# Screening crystals of four elements by minimum optical phonon frequency

Which of 16 crystals of four elements has a minimum optical phonon frequency of 21.70 cm⁻¹, within 4.00 cm⁻¹? I calculate the minimum optical phonon frequency with PBEsol in the unnamed code, one candidate at a time. Earlier calculations provide the volume per atom for each candidate, as follows.

| candidate | volume per atom (Å³) |
|---|---|
| TiTa2NbGe4 (I-4m2) | 17.380 |
| Lu4Zn2CuIr (R-3m) | 19.169 |
| TiPtSiGe (Pmn2_1) | 15.712 |
| Zr2GeSnO8 (I-4) | 10.912 |
| Ba2LaTaO6 (C2/m) | 15.844 |
| AlCuAgIr (P3m1) | 14.168 |
| CdCu2SiS4 (Pmn2_1) | 18.654 |
| AlGa2In2As5 (R3m) | 24.865 |
| Al3NiRhRu (P4mm) | 12.714 |
| TaNbVC2 (R3m) | 11.717 |
| Cd2SiGeN4 (I-4) | 12.317 |
| Cs2YCuBr6 (Fm-3m) | 31.498 |
| Mg2GaIn3O8 (R-3m) | 12.219 |
| MgZnSn2O6 (R3) | 11.383 |
| YTaSi2O8 (I-4m2) | 10.982 |
| SnPbSeS (R3m) | 25.931 |

For crystals of four elements, a larger volume per atom has mostly gone with a lower minimum optical phonon frequency in earlier results, and this guided my choice. Ba2LaTaO6 comes first, and its minimum optical phonon frequency is 64.80 cm⁻¹. That is too high, so I take a crystal with a larger volume per atom next: AlGa2In2As5, with 24.865 Å³. It gives 34.00 cm⁻¹. To bring the value down, I pick SnPbSeS, with a larger volume per atom (25.931 Å³), and get 42.38 cm⁻¹. Contrary to the rule of thumb, SnPbSeS took the value further from the target. The volume per atom clearly does not decide everything, and I go on. Since the value is above the target, I choose Cs2YCuBr6, whose volume per atom is larger at 31.498 Å³. Its result is 22.34 cm⁻¹. This crystal meets the target of 21.70 cm⁻¹, which ends the search.